Finding a wanted maximum zone-centre phonon frequency without LO shift among crystals that contain platinum

We search 14 crystals that contain platinum for one with a maximum zone-centre phonon frequency without LO shift of 322.9 cm⁻¹, within 9.0 cm⁻¹. Each candidate is calculated in turn with PBE in VASP. For each candidate the mean nearest-neighbour distance is already known from earlier calculations:

| candidate | mean nearest-neighbour distance (Å) |
|---|---|
| PtRu4 (I4/mmm) | 2.6337 |
| Li3Pt (Fm-3m) | 2.6273 |
| PtSn2 (fluorite) | 2.8375 |
| AuPt3 (Cu3Au type) | 2.8365 |
| Al3Pt2 (P-3m1) | 2.5282 |
| Rb2PtF6 (P-3m1) | 2.2162 |
| Mg2Pt (antifluorite) | 2.7187 |
| AlAgPtIr (P4mm) | 2.6830 |
| MnPtAs (half-Heusler) | 2.6021 |
| NiPt2 (fluorite) | 2.4956 |
| Fe3Pt (Cu3Au type) | 2.6416 |
| Zr2NiPtSi4 (Pm) | 2.5261 |
| LiPt2 (cubic Laves) | 2.7790 |
| K2PtBr4 (P4/mmm) | 2.7544 |

Earlier results for crystals that contain platinum show that those with a larger mean nearest-neighbour distance mostly have a lower maximum zone-centre phonon frequency without LO shift. This guides the choice of candidates.

The first candidate is PtSn2, and its maximum zone-centre phonon frequency without LO shift comes out as 133.6 cm⁻¹.

That falls short. A crystal with a smaller mean nearest-neighbour distance is next, namely Al3Pt2 at 2.5282 Å, giving 344.2 cm⁻¹.

Since the value is too high, we move to MnPtAs, which has a larger mean nearest-neighbour distance (2.6021 Å). The result is 194.0 cm⁻¹.

We did not find the crystal we were looking for. The results and the guiding rule narrow the mean nearest-neighbour distance down to the range from 2.5282 Å to 2.6021 Å, yet no untried candidate on our list sits inside it. Of everything computed, Al3Pt2's value of 344.2 cm⁻¹ came closest.